### Finding the biaxial strain in the (10-10) plane that gives LuYAl2O6 (P-3m1) its desired volume per atom

The aim here is to find the biaxial strain in the (10-10) plane at which LuYAl2O6 (P-3m1) attains a volume per atom of 11.954 Å³, to within 0.020 Å³. The answer comes from calculations with MACE-MPA-0, run in MACE. Within this study, a crystal can be computed at -2, -1, 0, +1 and +2 % only.

An initial run is made at 0 %, and it gives 11.727 Å³. It is well established that stretching a crystal usually gives it more volume. As the current result was too low, the setting +2 % was the sensible next choice, and it returned 11.945 Å³. With this result inside the tolerance, the search is complete after two runs.